**An elastic constant C11 target and a screen of crystals that contain boron**

Here the task is to pick, out of 9 crystals that contain boron, one whose elastic constant C11 is 393 GPa, within 10 GPa. Each candidate is run separately with PET-MAD-S 1.6 in UPET 0.3.1. Earlier calculations give the formation energy of every candidate, listed below.

| candidate | structure | formation energy (eV/atom) |
|---|---|---|
| B2PN | R3m | -0.334 |
| In4B3P7 | R3m | 0.025 |
| Nb5MoB3C3 | P3m1 | -0.543 |
| Al2In2BAs5 | R3m | -0.225 |
| GaBAsP | P3m1 | -0.060 |
| Na2TlBC2 | P-6m2 | 1.068 |
| Al3B3Sb5P | P3m1 | 0.096 |
| Na2InBC2 | P-6m2 | 0.851 |
| InB3As4 | P-43m | 0.175 |

To pick the next candidate, it helps that earlier results for crystals that contain boron show the elastic constant C11 mostly falling as the formation energy rises: a higher formation energy tends to mean a lower elastic constant C11.

1. For In4B3P7, the first candidate, the calculation gives 122 GPa.
2. The value falls short, so the choice falls on Nb5MoB3C3, which has a lower formation energy of -0.543 eV/atom. It gives 443 GPa.
3. From a linear estimate, the target should be near a formation energy of -0.455 eV/atom. Among the remaining crystals, B2PN (-0.334 eV/atom) is closest and gives 389 GPa.

With that, the search is over, since this crystal meets the target within tolerance.